Crystals that contain silicon screened by effective electron mass

Here the question is which of 11 crystals that contain silicon reaches an effective electron mass of 0.35 mₑ, give or take 0.01 mₑ. The effective electron mass is computed for one candidate at a time, with LDA in ABINIT 10.8.3. Earlier calculations provide the band gap of all candidates, listed here.

| candidate | band gap (eV) |
|---|---|
| VCoSi (half-Heusler) | 0.491 |
| Si3C5 (P-43m) | 1.321 |
| Si2CO6 (C2) | 6.312 |
| MgZnSi2O6 (R3) | 4.913 |
| SnSiO4 (F-43m) | 3.102 |
| Si2SnPbO8 (Cmmm) | 1.173 |
| MgSiS3 (R-3) | 1.438 |
| HfSi2SnO8 (Cmmm) | 3.088 |
| TaAlSiGeO8 (I-4m2) | 3.833 |
| SiS2 (CdI2 type) | 1.197 |
| SiC7 (P-43m) | 2.660 |

For crystals that contain silicon, earlier results suggest that the effective electron mass is mostly larger where the band gap is larger. We use this as a guide. We start with VCoSi, which gives 0.30 mₑ. The value is too low. Si2SnPbO8, whose band gap is larger at 1.173 eV, comes next and gives 0.24 mₑ. With Si2SnPbO8, the result moved the wrong way. The rule of thumb is only a rough guide, and the band gap is not all that matters. We carry on. Because the last result is too low, the next choice is MgSiS3, a crystal with a larger band gap (1.438 eV). It gives 0.47 mₑ. This is too high, so we move to a crystal with a smaller band gap: SiS2, with 1.197 eV. It gives 0.35 mₑ. That is within the tolerance, so the search ends with this crystal.